# Screening point defects in crystals that contain sulfur for a target change in volume per atom

The task here is to pick out, from 14 point defects in crystals that contain sulfur, one with a change in volume per atom of 1.281 % to within 0.100 %. The change in volume per atom is calculated one crystal after another, using PET-OMat-S+D3(BJ) in UPET. Earlier calculations give the distance to the site's neighbours of every candidate, listed below.

| candidate | crystal structure | defect | mean distance to neighbours (Å) |
|---|---|---|---|
| W4TeS7 | P3m1 | Mo-doped, cell of 36 atoms | 2.412 |
| Hf2TiS6 | C2/m | V-doped, cell of 36 atoms | 2.408 |
| Al4TeSe2S | P3m1 | 6.25% Sn, +0.75% biaxial strain in the (0001) plane | 2.656 |
| W2Mo2Se7S | Cm | 25% V | 2.478 |
| Al2CS | P3m1 | Si-doped, cell of 36 atoms | 1.781 |
| Cu2ZnSnS4 | I-42m | Ga-doped, cell of 32 atoms | 2.298 |
| Ga4Te3S | P3m1 | 16.7% As | 2.435 |
| Zr2Sn2SeS7 | P3m1 | 14.3% Br | 2.790 |
| W2Mo2Se3S5 | P3m1 | 11.1% I | 2.742 |
| CdCu2GeS4 | Pmn2_1 | Ga-doped, cell of 32 atoms | 2.278 |
| WMo3TeS7 | P3m1 | Sb-doped, cell of 36 atoms | 2.823 |
| As2S3 | C2/m | Se-doped, cell of 30 atoms | 2.545 |
| MgZn2S3 | R3m | Ga-doped, cell of 24 atoms | 2.367 |
| Zn2In2S5 | R3m | Ga-doped, cell of 36 atoms | 2.358 |

The choice leans on earlier results for point defects in crystals that contain sulfur, where a larger distance to the site's neighbours has mostly meant a larger change in volume per atom.

I started with Ga-doped Zn2In2S5, which gives a change in volume per atom of 0.648 %. Too low. Going to a larger distance to the site's neighbours, I picked W2Mo2Se7S with 25% V (2.478 Å), which gives -0.660 %. Against the rule of thumb, W2Mo2Se7S with 25% V moved away from the target. Distance to the site's neighbours is a guide, not the whole story. Since we are below the target, the next candidate should have a larger distance to the site's neighbours. We choose Sb-doped WMo3TeS7, whose distance to the site's neighbours is 2.823 Å, and get 1.822 %. A linear estimate from the two most recent results suggests a distance to the site's neighbours of approximately 2.748 Å. The nearest remaining candidate is W2Mo2Se3S5 with 11.1% I, with 2.742 Å, which yields 0.844 %. The last two results, joined by a straight line, point to a distance to the site's neighbours of about 2.778 Å. Among the candidates left, Zr2Sn2SeS7 with 14.3% Br is nearest, with 2.790 Å, and gives 1.294 %. That matches the target of 1.281 %, and the search is done after five runs.